To find which of 17 crystals that contain ruthenium has a density of states near the Fermi level of 0.859 states/eV per atom, within 0.030 states/eV per atom, we run r2SCAN+rVV10 calculations in the unnamed code on one candidate at a time. The mean atomic mass of every candidate is already known:

| candidate | mean atomic mass (u) |
|---|---|
| V7Ru (I4/mmm) | 57 |
| TaCo2Ru (P4/mmm) | 100 |
| Al3NiRu2 (P4/mmm) | 57 |
| Al3NiRhRu (P4mm) | 57 |
| Al2RhRu (Heusler) | 64 |
| Ru3Mo (P6_3/mmc) | 100 |
| Al3NiPtRu (P4mm) | 73 |
| NiRuGe (P4/nmm) | 77 |
| Ru4W (I4/m) | 118 |
| Ru8W (I4/mmm) | 110 |
| ZrTaNbRu3 (P4mm) | 111 |
| Be2PtRu (P4/mmm) | 79 |
| Al3NiCuRu (Amm2) | 51 |
| CoRu2 (P-62m) | 87 |
| RuWN (P4/nmm) | 100 |
| ScRu2BiO6 (R3) | 55 |
| PtRu3 (Cu3Au type) | 125 |

For crystals that contain ruthenium, earlier results suggest that the density of states near the Fermi level is mostly higher when the mean atomic mass is higher. We let this guide the search.

First comes RuWN: 0.666 states/eV per atom. That is too low, so the next crystal should have a higher mean atomic mass: ZrTaNbRu3, with 111 u. It gives 0.839 states/eV per atom. That matches 0.859 states/eV per atom closely enough, and we have found our crystal.